### Setting the effective hole mass of PbTiO3 (I4/m) through the choice of biaxial strain in the (110) plane

Task: find the biaxial strain in the (110) plane at which PbTiO3 (I4/m) has an effective hole mass of 1.096 mₑ ± 0.005 mₑ, using PBEsol in VASP. Calculations are limited to the settings -1, 0, +1 and +2 %.

The first run, at 0 %, gives 1.143 mₑ. The result is above the target, and the direction to move is not yet known. A run at +2 % gives 1.097 mₑ. The result is close enough to 1.096 mₑ, and the search ends here.